**Finding a crystal with a given effective hole mass among crystals that contain arsenic**

Of 12 crystals that contain arsenic, which reaches an effective hole mass of 2.10 mₑ (tolerance 0.08 mₑ)? Each candidate is calculated in turn with revTPSS in VASP. All structures had been relaxed with r2SCAN prior to the calculations.

Band gap of each candidate, from earlier calculations:

```
candidate    structure  band gap (eV)
Al3SbAs2         I-4m2           1.18
CsCa4AsO3        P-6m2           1.66
KCa4AsO3         P-6m2           1.44
Ga4In4AsP7          Pm           0.98
Si3As3N         P6_3/m           0.33
In3AsP2           Imm2           0.36
Mg4As2Se         P-6m2           0.78
Al7Sb2As2P3        R3m           0.34
RbCa4AsO3        P-6m2           1.53
Al2Ga3InAs6         Cm           0.72
NaCa4AsO3        P-6m2           0.99
Ga4In4As3P5       Amm2           0.68
```

Guide for the search: in crystals that contain arsenic, earlier results pair a larger band gap mostly with a larger effective hole mass. Starting with Si3As3N, the effective hole mass comes out as 0.34 mₑ. A larger band gap should raise the result. Candidate Al3SbAs2 (1.18 eV) gives 0.23 mₑ. Al3SbAs2 does not follow the rule of thumb: its result is further from the target. Other factors besides the band gap play a part. Being below the target, this result points to a crystal with a larger band gap. CsCa4AsO3, whose band gap is 1.66 eV, gives 2.02 mₑ. The target was 2.10 mₑ, and this crystal meets it. Search stopped after three runs.